## Finding the number of layers at which MoS2 (P6_3/mmc) reaches a target electron affinity

The task is to find the number of layers at which MoS2 (P6_3/mmc) has an electron affinity of 4.377 eV, to within 0.010 eV. Calculations with TPSS, performed in VASP, provide the answer. Before the present calculations, all structures were relaxed with PBE+D3(BJ). Runs are available at 1, 2, 3 and 5 layers and at no other settings.

The first run, at 2 layers, gives 4.229 eV.

The result falls short of the target. With only one run, the direction is not yet known, so 5 layers is tried next, giving 4.384 eV. This agrees with the target of 4.377 eV within the tolerance, which concludes the search after two runs.